The question for this entry: at which pressure does the minimum direct gap of K5ICl4 (R-3m) reach 3.880 eV, within 0.020 eV? We answer it with PBEsol calculations in VASP. Only 0, 1, 2 and 4 GPa are available as settings for a run.

Starting point: 0 GPa, which gives 3.533 eV. The first run sat at one end of the available range and came out too low, so only settings on one side remain. The next run uses 2 GPa and gives 3.708 eV. Drawing a straight line through the last two points puts the target near 4.0 GPa. So we go to 4 GPa, which gives 3.869 eV. That is within the tolerance, so the search ends here.